We wish to determine the biaxial strain in the (0001) plane that brings the mean nearest-neighbour distance of C (R-3m) to 1.4087 Å, to within 0.0020 Å. The calculations are made in Quantum ESPRESSO 7.5 with rev-vdW-DF2. Only the settings -3, -2, -1 and 0 % are available for the calculations.

The first run, at 0 %, gives 1.4231 Å. The value so far is too high. We know that stretching a crystal usually moves its atoms apart, so the next setting to try is -1 %. It gives 1.4088 Å. With this result the target is met within the tolerance. In total the search required two runs.